For ZnO (wurtzite), the elastic constant C33 is to be brought to 227.1 GPa, within 0.9 GPa, by varying the strain along [0001] under uniaxial stress. Calculations with PBEsol in Quantum ESPRESSO supply the values. Calculations are available only at 0, +0.75, +1.5 and +2.25 %.

A first calculation at 0 % yields 216.3 GPa. A value too low at the extreme setting leaves settings on one side only. Of these, +1.5 % comes next. Its result is 227.7 GPa. With the target at 227.1 GPa, the result falls within the tolerance. The search therefore stops. For exactly 227.1 GPa, interpolation between the runs suggests a setting of about +1.421 %.